### Minimum direct gap of LiAlO2 (R-3m) as a function of biaxial strain in the (0001) plane

Which biaxial strain in the (0001) plane gives LiAlO2 (R-3m) a minimum direct gap of 7.7 eV, within 0.1 eV? This is found by calculation, with r2SCAN+D3(BJ) in GPAW. Before these calculations, each structure was relaxed using PBEsol. The available settings are -0.75, 0, +0.75 and +1.5 %, and no others.

The first run, at +0.75 %, gives 7.3 eV.

This falls short, but a single run gives no direction. A second run, at +1.5 %, gives 7.1 eV.

A straight line through the last two runs reaches the target at about -0.75 %. The nearest available setting, -0.75 %, gives 7.7 eV.

That is within the tolerance, so the search ends here.